For TaNbO5 (Pm), the pressure giving a minimum direct gap of 2.60 eV within 0.01 eV is sought by calculation (PBE, VASP). The calculations can be done at 0, 1.5, 3, 4.5 and 6 GPa and at no other settings.

At 0 GPa the first run gives 2.43 eV. The starting setting was the end of the available range, and its value was too low. The search can move in one direction only. Next: 3 GPa, giving 2.52 eV. From a linear estimate through the last two points, the target lies at about 5.7 GPa. The nearest setting available is 6 GPa, which gives 2.73 eV. The last two runs, joined by a straight line, put the target near 4.1 GPa. At 4.5 GPa, the nearest setting, the result is 2.60 eV. The target was 2.60 eV, and this result is within tolerance. Done.